We look for the pressure that gives ZnSnO2 (P4mm) a mean nearest-neighbour distance of 2.106 Å, within 0.001 Å, using PBE+D3(BJ) calculations in the unnamed code. Keep in mind that calculations are possible at 0, 1, 2 and 4 GPa only.

The search begins at 0 GPa, which gives 2.110 Å. So far the result is too high, and it is known that pressure usually brings the atoms closer together. The search therefore continues with 2 GPa and obtains 2.103 Å. A straight line through the last two runs reaches the target at about 1.1 GPa. The nearest available setting is 1 GPa, which gives 2.107 Å. With this, the result is within the tolerance and we stop after three runs.